This section determines the strain along [0001] under uniaxial stress at which AlCuO2 (R-3m) attains a density of 5.095 g/cm³, within 0.005 g/cm³, using PBEsol calculations carried out in VASP 6.6.1. Calculations are available at -2, -1, 0, +1 and +2 % and at no other settings.

Starting at 0 % gives a value of 5.124 g/cm³. It is known that stretching a crystal usually lowers its density. Given a value that is too high, the search turns to +1 %, where the result is 5.097 g/cm³. Since this falls within the tolerance, the search is complete.